The task is to find the share of Zn replaced by Cd at which Mg3Zn2O5 (R-3m) has a density of 5.0 g/cm³, to within 0.1 g/cm³. The density is calculated with SevenNet-0 in SevenNet. Calculations can only be carried out at the following settings: 0, 25, 50, 75 and 100 %.

At 50 %, the first calculation gives 5.2 g/cm³. The value is above the target. With only one run, the direction is not yet known, so we try 0 % as well and obtain 4.8 g/cm³. A linear estimate based on the last two runs gives about 25 %. Running at the nearest setting, 25 %, yields 5.0 g/cm³. This is within the tolerance of the target, so the search ends here.